The task is to find the biaxial strain in the (001) plane at which HfTiN2 (Pmmn) has a mean nearest-neighbour distance of 2.1865 Å. A deviation of 0.0020 Å is allowed. Each run is a calculation with PBE, done in VASP. The runs can be done at -1.5, -0.75, 0, +0.75 and +1.5 %. No other settings are possible.

At 0 %, the first calculation gives 2.1696 Å.

We have a value that is too low. It is known that stretching a crystal usually moves its atoms apart. This points to +1.5 % as the next setting. That run gives 2.1855 Å.

The result lies within the tolerance. We are done after two runs.